Which crystal, of 12 iron-doped crystals that contain oxygen, reaches a maximum gap near the Fermi level of 0.610 eV, within 0.060 eV? Candidates are calculated singly with r2SCAN in VASP 6.6.1.

The table lists the change in volume per atom of each candidate, taken from earlier calculations.

| candidate | crystal structure | defect | change in volume (%) |
|---|---|---|---|
| Ba2HfTiO6 | Fm-3m | Fe-doped, cell of 40 atoms | -1.6 |
| MnAl2O4 | spinel | Fe-doped, cell of 56 atoms | -0.3 |
| MgMnO2 | C2/m | Fe-doped, cell of 32 atoms | -0.5 |
| KAlSiO4 | P6_3 | Fe-doped, cell of 42 atoms | 1.5 |
| Si3GeO8 | Immm | Fe-doped, cell of 36 atoms | 1.1 |
| LiO | P6_3/mmc | Fe-doped, cell of 72 atoms | 0.8 |
| CoH4Cl2O2 | C2/m | Fe-doped, cell of 36 atoms | 0.4 |
| Sr2NiWO6 | I4/m | Fe-doped, cell of 40 atoms | -0.2 |
| Ba2SrTi3O9 | Amm2 | Fe-doped, cell of 30 atoms | -0.6 |
| CaLa2RuO6 | R-3 | Fe-doped, cell of 40 atoms | -1.5 |
| ScNbSi2O8 | I-4m2 | Fe-doped, cell of 36 atoms | 1.7 |
| SiO2 | P3_221 | Fe-doped, cell of 27 atoms | 2.5 |

Earlier results for iron-doped crystals that contain oxygen suggest that a larger change in volume per atom usually comes with a larger maximum gap near the Fermi level. The search uses this.

For Fe-doped CoH4Cl2O2, the first candidate, the maximum gap near the Fermi level comes out as 1.289 eV.

Since the value is too high, Fe-doped Ba2SrTi3O9 is tried next for its smaller change in volume per atom of -0.6 %. It gives 0.581 eV.

A match. Search finished after two runs.